## The volume per atom of Na2TaNbO6 (R3) as a function of biaxial strain in the (0001) plane

We look for the biaxial strain in the (0001) plane at which the volume per atom of Na2TaNbO6 (R3) reaches 11.7 Å³, within 0.1 Å³, using PBEsol in VASP. The available settings are -1, 0, +1 and +2 %, and runs are limited to these.

Starting at +2 %, the calculation yields 12.2 Å³.

So far the result is too high. Given that stretching a crystal usually gives it more volume, 0 % is the natural next step, and it gives 11.9 Å³.

Next, a linear estimate: about -1.3 %. The nearest available setting is -1 %, and it gives 11.7 Å³.

Since this falls within the tolerance, no further run is needed.